For GaAuSe2 (P3m1), the pressure is sought at which the mean nearest-neighbour distance comes to 2.47 Å, with a tolerance of 0.01 Å. Each run is a PBE calculation in VASP. Calculations are available only at 0, 1, 2 and 3 GPa.

A first calculation at 0 GPa yields 2.51 Å.
So far the value is too high. It is known that pressure usually brings the atoms closer together. The next run accordingly used 1 GPa and obtained 2.50 Å.
Since the last step did not go far enough, the setting is advanced to 2 GPa, which yields 2.49 Å.
The result approached the target but did not reach it. A further step to 3 GPa gives 2.47 Å.
With this result inside the tolerance, the search is complete.

Every run mentioned above appears in the following table, ordered as the runs were carried out.

| pressure (GPa) | mean nearest-neighbour distance (Å) |
|---|---|
| 0 | 2.51 |
| 1 | 2.50 |
| 2 | 2.49 |
| 3 | 2.47 |